## Controlling the band gap of In8Te2Se3S3 (Pm) through the biaxial strain in the (001) plane

We searched for the biaxial strain in the (001) plane that brought the band gap of In8Te2Se3S3 (Pm) to 0.187 eV, within 0.010 eV, using PBE+D3(BJ) calculations performed with GPAW. The grid of settings comprised 0, +0.5, +1 and +1.5 % only.

The search began at 0 %, where the value was 0.451 eV. A value that was too high came from the first run, which used an extreme setting. The remaining settings all lay on one side, so +0.5 % was taken next, with a result of 0.361 eV. A straight line through the last two runs reached the target at about +1.47 %. The nearest available setting was +1.5 %, which gave 0.185 eV. This agreed with the target of 0.187 eV within the tolerance, and no more runs were needed after three runs.